# Cu6PtRh (P-6m2): finding the biaxial strain in the (10-10) plane for a given strain normal to the plane

We seek the biaxial strain in the (10-10) plane at which Cu6PtRh (P-6m2) has a strain normal to the plane of −2.21 % (tolerance 0.20 %). The strain normal to the plane is calculated with SevenNet-l3i5, using SevenNet. Calculations can only be run at the following settings: -2, -1, +1 and +2 %.

We start at −1 % and obtain 1.27 %. So far the result is too high, and a crystal that is stretched in a plane usually gets thinner across it. This points to +2 %, where we obtain −2.18 %. That is close enough to the target, so we stop here.